# Search of crystals of space group Pm-3m that contain carbon for a given lattice parameter a

Which of 11 crystals of space group Pm-3m that contain carbon has a lattice parameter a of 4.3228 Å, within 0.0200 Å? The lattice parameter a is calculated with PET-OMAD-S in UPET, one candidate at a time.

Each candidate's mean atomic mass is known beforehand and listed below.

```
candidate  mean atomic mass (u)
AlNi3C                    43.01
Sc3ZnC                    42.45
Ti3NbC4                   35.57
Ti4CN3                    30.69
HfTa3C4                   96.17
Y3SnC                     79.49
ZrTi3C4                   35.36
Zr3HfC4                   62.53
Zr3HfCN3                  63.27
HfV3C4                    47.42
HfNb3C4                   63.16
```

For crystals of space group Pm-3m that contain carbon, earlier results link a higher mean atomic mass mostly to a larger lattice parameter a. The search uses this to choose candidates.

1. For Zr3HfC4, the first candidate, the lattice parameter a is 4.6546 Å.
2. To bring the value down, Ti3NbC4 with a lower mean atomic mass (35.57 u) is calculated next: 4.3357 Å.

With the result inside the tolerance of the target, this crystal is the one sought. The search took two runs.